Calculations with PBE in VASP are used to find the strain along a shortest lattice vector under uniaxial stress at which Ge2TeSe (single layer) attains an electron affinity of 3.67 eV, to within 0.01 eV. Runs can be carried out at -1, 0, +1 and +2 %, and at no other setting.

A first calculation at -1 % yields 3.47 eV. The value from the first run, made at the end of the available range, is too low. The search accordingly moves to the settings that remain on one side, beginning with +1 %, which gives 3.59 eV.

By a linear estimate through the last two points, the target lies at about +2.3 %. The next run therefore uses +2 % and gives 3.67 eV. This is within the tolerance, and the search ends after three runs.